# The biaxial strain in the (10-10) plane at which SiO2 (P6_222) reaches a target density

The question here is which biaxial strain in the (10-10) plane sets the density of SiO2 (P6_222) to 2.31 g/cm³, within 0.01 g/cm³, and we answer it with PBE calculations in CP2K. The available settings are -3, -1.5, 0, +1.5 and +3 %, and no others.

Our first run uses 0 % and returns 2.38 g/cm³.
So far the result is too high, and stretching a crystal usually lowers its density. The search therefore continues with +3 % and obtains 2.31 g/cm³.
This lies within the tolerance of the target, so the search ends.